## Setting the Young's modulus of Li2AuSn (F-43m) by pressure

This search uses PET-OMAD-S in UPET to find out at which pressure the Young's modulus of Li2AuSn (F-43m) comes to 64.47 GPa, within 1.00 GPa. The available settings are limited to 0, 4, 8 and 16 GPa.

The first run, at 16 GPa, gives 88.25 GPa. Run one used an extreme setting, and its value was too high. That leaves settings on one side only, and 8 GPa comes next, giving 78.90 GPa. A straight line through the last two runs reaches the target at about −4.3 GPa. The nearest available setting is 0 GPa, which gives 64.36 GPa. Close enough to 64.47 GPa, so no further runs are needed.